At what biaxial strain in the (001) plane does the minimum direct gap of ZrHfO4 (P-4m2) come to 4.43 eV, within 0.03 eV? To find out, calculations were run with rev-vdW-DF2 in CP2K 2026.2. Calculations are available only at the settings -1.2, 0, +1.2 and +2.4 %.

At +2.4 %, the first calculation yields 3.93 eV. The result of the first run, made at an end of the range, is too low. Only settings on one side are left, and +1.2 % comes next, giving 4.19 eV. The last two results, joined by a straight line, point to about +0.1 %. Since the nearest available setting is 0 %, the next run is made there. It gives 4.41 eV. This is close enough to the target of 4.43 eV, and the search stops.

For reference, the runs described above are given below in the order in which they were made.

\begin{tabular}{lr}
\hline
strain (\%) & minimum direct gap (eV) \\
\hline
2.4 & 3.93 \\
1.2 & 4.19 \\
0 & 4.41 \\
\hline
\end{tabular}